The exercise asked which of 15 crystals of three elements had a mean nearest-neighbour distance of 2.1958 Å, within 0.0300 Å. The mean nearest-neighbour distance was calculated with SevenNet-0 in SevenNet, one candidate at a time. The known mean atomic mass of each candidate is given below.

| candidate | mean atomic mass (u) |
|---|---|
| HfTiO4 (I-4m2) | 48.39 |
| HfGeO4 (P-6m2) | 52.52 |
| ZnIn2O4 (spinel) | 51.29 |
| TaPO4 (Cmcm) | 45.99 |
| YNi2Si2 (I4/mmm) | 52.49 |
| Al3As2P (P3m1) | 43.63 |
| ZrCoP2 (P4/nmm) | 53.03 |
| NaBiF4 (R-3m) | 51.33 |
| MgZnF4 (Cmmm) | 27.61 |
| TiSiO4 (Pmma) | 23.32 |
| MgSnN2 (P-6m2) | 42.76 |
| TiSnO4 (Cmmm) | 38.43 |
| In3SbO6 (R3) | 56.22 |
| ScAlN2 (I4_1/amd) | 24.99 |
| Zr3Cu4Ge2 (P-62m) | 74.79 |

Among crystals of three elements, earlier results showed that the mean nearest-neighbour distance was mostly larger where the mean atomic mass was higher. The search followed this trend. We began with TaPO4 and obtained 1.6384 Å. Since the value was below the target, the search moved to a higher mean atomic mass with In3SbO6, at 56.22 u, which gave 2.1779 Å. This crystal met the target within the tolerance, and the search ended after two runs.